## Ionisation energy of Ga5InTe6 (single layer) as a function of biaxial strain in its plane

The target is an ionisation energy of 5.29 eV for Ga5InTe6 (single layer), within 0.02 eV. I varied the biaxial strain in its plane and calculated each setting with r2SCAN in VASP. Any run would have to use one of -2.4, -1.2, 0, +1.2 and +2.4 %.

The first run, at 0 %, gives 5.26 eV. This is too low. I needed a second point to see the direction. At +2.4 % I get 5.42 eV. Since the target falls between 0 % and +2.4 %, I tried +1.2 %. That gives 5.35 eV. Between the neighbouring settings 0 % and +1.2 %, the result passes through 5.29 eV. Neither of them lands within the tolerance, though. 0 % comes closest, with 5.26 eV. If the result changed linearly between them, the target would sit at roughly +0.4 %.